# Which of the crystals that contain antimony has the Young's modulus we want

Among 12 crystals that contain antimony, which one has a Young's modulus of 94.44 GPa, within 1.00 GPa? We calculate the Young's modulus one candidate at a time with PBE in the unnamed plane-wave code.

Earlier calculations provide the formation energy for all of the candidates, collected in this table:

| candidate | structure | formation energy (eV/atom) |
|---|---|---|
| Al4SbAs2P | Amm2 | -0.3992 |
| Al3In3SbAs2P3 | Pm | -0.3291 |
| GaInSb2 | R3m | -0.1220 |
| GaAlSb2 | C2/m | 0.0307 |
| LiSbS3 | R3c | -0.3560 |
| AlGa5Sb2As4 | P1 | -0.2858 |
| Ga7Sb3As2P2 | P1 | -0.2591 |
| Ga3In2Sb5 | C2 | -0.1417 |
| Li4GaBSb2 | R-3m | 0.0042 |
| In6Sb2AsP3 | P31m | -0.1533 |
| InSb | Cmcm | -0.0058 |
| Ga2SbP | Pmc2_1 | -0.2378 |

We lean on earlier results for crystals that contain antimony here, which show that those with a higher formation energy mostly have a lower Young's modulus.

The first candidate is In6Sb2AsP3, with a Young's modulus of 61.22 GPa. The value is too low. The next choice is therefore Al4SbAs2P, which has a lower formation energy of -0.3992 eV/atom, and its result is 94.44 GPa. So this is the crystal we were looking for.